# Picking a crystal by band gap among crystals of three elements

Which of 10 crystals of three elements has a band gap of 2.7 eV, within 0.1 eV? The band gap is calculated with SOGGA in VASP, one candidate at a time.

Known from earlier calculations, the mean nearest-neighbour distance of each candidate is given in the following table.

| candidate | structure | mean nearest-neighbour distance (Å) |
|---|---|---|
| HfTa3C4 | Pmmm | 2.22 |
| SrTiO3 | cubic perovskite | 2.11 |
| AlWSe4 | Cmmm | 2.47 |
| MnCo2Sn | Heusler | 2.55 |
| LiNbO2 | P6_3/mmc | 2.10 |
| CaHfN2 | R-3m | 2.28 |
| WSi3O8 | Immm | 1.80 |
| AlWS4 | Cmmm | 2.34 |
| MgCdO2 | P4/nmm | 2.12 |
| YVO4 | I4_1/a | 1.83 |

To pick the next candidate, we use a trend seen in earlier results for crystals of three elements: a larger mean nearest-neighbour distance mostly comes with a smaller band gap.

The search begins with MnCo2Sn, whose band gap is 0.0 eV. The result is too low, so the search moves to a smaller mean nearest-neighbour distance. For YVO4, with 1.83 Å, the value is 2.7 eV. Here the search ends, since this is the crystal we wanted.